Strain along [11-20] under uniaxial stress at which Zr5AgSb3 (P6_3/mcm) attains the wanted uniaxial stress

Sought is the strain along [11-20] under uniaxial stress at which Zr5AgSb3 (P6_3/mcm) has a uniaxial stress of 2.452 GPa, within 0.300 GPa. Calculations with PET-OMat-S in UPET are used. Results can be obtained at -1.6, -0.8, +0.8 and +1.6 % and at no intermediate or additional settings.

At -0.8 %, a value of -1.268 GPa is obtained.

It is known that more stretching needs more tensile stress. With the current value too low, +1.6 % was therefore chosen next, and 2.463 GPa was obtained.

The target of 2.452 GPa is thus met within the tolerance, and the search is concluded after two runs.

From interpolation between the runs, about +1.593 % would give exactly 2.452 GPa.